The aim is to identify which of 13 crystals of space group Imm2 has a volume per atom of 27.07 Å³, to within 0.70 Å³. The volume per atom is calculated with PBEsol in VASP, one candidate at a time. The table below gives the mean atomic mass of the candidates, known before the search begins.

\begin{tabular}{lr}
\hline
candidate & mean atomic mass (u) \\
\hline
Mg3Pb2SeS4 & 69 \\
GaB2Sb2As & 68 \\
BaSrBi & 145 \\
Ga5As4P & 68 \\
GaSb3Te5Se & 115 \\
Ga3SbAs2 & 80 \\
MoSnTe2S2 & 89 \\
CrW2CN2 & 77 \\
CaAl2Ga2 & 47 \\
Nb2GeS & 73 \\
HfTi2VO8 & 38 \\
SiGe2Sn3 & 88 \\
Ga2BAs2P & 55 \\
\hline
\end{tabular}

For crystals of space group Imm2, previous results suggest that the mean atomic mass and the volume per atom tend to rise together: those with a higher mean atomic mass mostly have a larger volume per atom. This serves as a guide in the present search. For Nb2GeS, the first crystal considered, the volume per atom comes out as 16.17 Å³. The result is below the target, which points to a crystal with a higher mean atomic mass. For GaSb3Te5Se, with a mean atomic mass of 115 u, the value obtained is 28.73 Å³. Since the result exceeds the target, the next candidate is chosen with a lower mean atomic mass. This is MoSnTe2S2, with a mean atomic mass of 89 u, and its calculation yields 27.34 Å³. The result matches the target of 27.07 Å³ within the tolerance, so this crystal is identified as the one sought.